At which biaxial strain in the (001) plane does the density of Cs2TiCl6 (Fm-3m) reach 3.305 g/cm³, within 0.005 g/cm³? PBEsol calculations in VASP 6.6.1 answer this. Calculations are limited to the settings -0.8, 0, +0.8 and +1.6 %.

At 0 %, the first result is 3.317 g/cm³. The value so far is too high. Since stretching a crystal usually lowers its density, the next setting is +1.6 %, which gives 3.264 g/cm³.

The results at 0 % and +1.6 % lie on either side of the target. The intermediate setting +0.8 % gives 3.290 g/cm³. No setting reaches the target 3.305 g/cm³ within the tolerance. The target lies between the results for the neighbouring settings 0 % and +0.8 %, and the closer one is 0 % with 3.317 g/cm³. Linear interpolation puts the target at about +0.36 %.